Finding the biaxial strain in the (0001) plane that gives GaAgO2 (P6_3/mmc) a chosen minimum direct gap

We seek the biaxial strain in the (0001) plane at which GaAgO2 (P6_3/mmc) has a minimum direct gap of 1.625 eV, to within 0.004 eV. The answer comes from PBE+D3 calculations run in ABINIT. The crystal structures were relaxed beforehand with PBE. The accessible settings are limited to -3.6, -2.4, -1.2 and 0 %.

The search begins at -3.6 %, which yields 1.556 eV.

The opening run, at an outermost setting, returned a value below the target. All remaining candidates lie on one side of it. The search continues with -1.2 %, which gives 1.627 eV. This result is within the tolerance. No further run is needed.